The task: find one of 14 films with (110) faces whose work function is 4.408 eV, within 0.050 eV. We calculate candidates one by one with PBE in GPAW 26.7.0.

Earlier work gives us the mean nearest-neighbour distance for all candidates. The table collects them.

| candidate | crystal structure | film | mean nearest-neighbour distance (Å) |
|---|---|---|---|
| Sn(110) | I4_1/amd | 8.4 Å | 3.0080 |
| LiPb(110) | CsCl type | 22.7 Å | 3.0528 |
| Si4C(110) | C2/m | 4.8 Å | 2.0409 |
| LiAg2Ge(110) | – | 9 Å, Ag at the surface | 2.7361 |
| NbMn2Al(110) | Heusler | 8.5 Å | 2.5636 |
| ZnNi(110) | P4/mmm | 7.7 Å | 2.4861 |
| HfWTe8(110) | P422 | 18.7 Å | 2.8381 |
| Cu(110) | fcc | 14.2 Å | 2.5291 |
| KNaAu2(110) | P4/mmm | 10.7 Å | 3.0708 |
| InAu(110) | P4/mmm | 10.7 Å | 2.9767 |
| CuAu(110) | – | 10 Å, Au at the surface | 2.7193 |
| Al5As3N2(110) | – | 10 Å, N at the surface | 2.1770 |
| WMoSi4(110) | Cmme | 7.9 Å | 2.4765 |
| ZrHfZn2(110) | P4mm | 6.5 Å | 2.7765 |

We draw on earlier results for films with (110) faces. In these, a larger mean nearest-neighbour distance mostly means a smaller work function. That steers the choice.

CuAu(110) goes first. It gives 4.774 eV. Above the target. Next comes InAu(110), with a larger mean nearest-neighbour distance of 2.9767 Å. It gives 4.392 eV. This is within the tolerance of the target, and the search stops after two runs.